### Finding the share of Ti replaced by Mo that gives Ti3Co2Si3 (Cmcm) a target formation energy

The goal is the share of Ti replaced by Mo that brings the formation energy of Ti3Co2Si3 (Cmcm) to -0.47 eV/atom, within 0.02 eV/atom. We calculate with SevenNet-l3i5 in SevenNet. Runs exist only at the following settings: 0, 33.3, 66.7, 83.3 and 100 %.

Starting at 66.7 %, the calculation gives -0.60 eV/atom. Too low, but one run leaves the direction unknown. We therefore run at 83.3 %, which yields -0.53 eV/atom. A linear estimate from the last two runs puts the target near 98 %. We run at 100 %, the closest setting available, and obtain -0.46 eV/atom. With this result inside the tolerance, the search is complete.